**Tuning the density of CoSi (P2_13) by biaxial strain in the (111) plane**

I want the biaxial strain in the (111) plane at which the density of CoSi (P2_13) reaches 6.210 g/cm³, within 0.006 g/cm³. I calculate it with GFN1-xTB in tblite. I can only run the calculation at 0, +0.5, +1 and +1.5 %.

Starting point 0 %. Result: 6.291 g/cm³.

So far the result is too high. I know that stretching a crystal usually lowers its density. That points to +0.5 %, and there I got 6.260 g/cm³.

A straight line through the last two runs reaches the target at about +1.31 %. The nearest setting available is +1.5 %, which gives 6.198 g/cm³.

The target sits between the results at +0.5 % and +1.5 %. So I run +1 %. Result: 6.229 g/cm³.

There is no setting to report. The target sits between the results for the adjacent settings +1 % and +1.5 %, and neither is close enough. Of the two, +1.5 % is closer (6.198 g/cm³). On a straight line between them, 6.210 g/cm³ corresponds to about +1.31 %.